# Biaxial strain in the (11-20) plane needed to reach a target in-plane stress for SiC (R3m)

At which biaxial strain in the (11-20) plane does the in-plane stress of SiC (R3m) reach −12.14 GPa, within 2.00 GPa? Calculations with PBEsol in Quantum ESPRESSO answer this. Runs are possible only at -3, -1.5, +1.5 and +3 %.

With +1.5 % as the starting point, the value is 7.91 GPa.

It is known that more stretching needs more tensile stress. With the current value too high, that points to −3 %, and the run there gives −17.37 GPa.

From the last two results, a straight line suggests roughly −2.1 %. The nearest choice is −1.5 %, which gives −8.50 GPa.

The search ends without a match. Results for −3 % and −1.5 %, which are neighbours among the available settings, lie on either side of −12.14 GPa, yet both fall outside the tolerance. The nearer one is −1.5 %, with −8.50 GPa. Linear interpolation puts the target at roughly −2.1 %.